**Crystals of four elements screened by transverse speed of sound**

The aim is to find, among 10 crystals of four elements, one with a transverse speed of sound of 1.84 km/s, within 0.10 km/s. Candidates are calculated one after another with PBE in the unnamed code.

The mean atomic mass of every candidate is known beforehand:

| candidate | mean atomic mass (u) |
|---|---|
| LaInCu2O4 (C2/m) | 56 |
| Al2Ga3InN6 (C2/m) | 38 |
| Na3SbSe2S2 (Fmm2) | 52 |
| Y2SiGeO7 (Cm) | 36 |
| SrAg4PbO4 (C2) | 79 |
| Al4SbAs2P (P-42m) | 51 |
| Li2TaNbO6 (R-3) | 38 |
| Sc2AsPO8 (I-4m2) | 27 |
| CaLaFe2O6 (Fm-3m) | 39 |
| Zn4SiGe3N8 (P1) | 39 |

In crystals of four elements, as earlier results show, the transverse speed of sound mostly falls as the mean atomic mass rises: a higher mean atomic mass goes with a lower transverse speed of sound. This guides the search.

Al2Ga3InN6 is calculated first. The result is 4.28 km/s.

That is too high, so the next candidate has a higher mean atomic mass: SrAg4PbO4, with 79 u. It gives 1.26 km/s.

That is too low, so the next candidate has a lower mean atomic mass: LaInCu2O4, with 56 u. It gives 2.15 km/s.

Given the rule of the search and the results of three runs, the wanted mean atomic mass should be between 56 u and 79 u. No candidate that has not yet been tried has a value in that span, so the search ends without a match. The best result was 2.15 km/s, for LaInCu2O4.